# Controlling the strain normal to the plane of Sc5Al2P7 (C2/m) with the biaxial strain in the (010) plane

The question is at which biaxial strain in the (010) plane the strain normal to the plane of Sc5Al2P7 (C2/m) reaches 0.50 %, within 0.09 %. I answered it with r2SCAN calculations in VASP. Runs are restricted to the following settings: -2, -1, +1 and +2 %.

The first run is at +1 % and gives -0.43 %.

So far the value is too low. The next setting follows from the fact that a crystal that is stretched in a plane usually gets thinner across it, which points to -2 %. Its result is 0.89 %.

Linearly, the last two runs point to about -1.1 %. The nearest setting is -1 %, and the calculation there gives 0.44 %.

That meets the target within the tolerance, and the search ends there.